This section locates the pressure at which the calculated lattice parameter b of GaB3AsN3 (Cm) equals 2.8533 Å, within 0.0008 Å. All runs use rev-vdW-DF2 in Quantum ESPRESSO 7.5. Only the settings 0, 2, 3 and 4 GPa are admissible for the calculations.

The first run, at 3 GPa, gives 2.8417 Å.

0 GPa is chosen next because the value is too low and pressure usually shortens the lattice parameters. This run gives 2.8533 Å.

The search ends at 0 GPa, where the result of 2.8533 Å matches 2.8533 Å within tolerance, after two runs.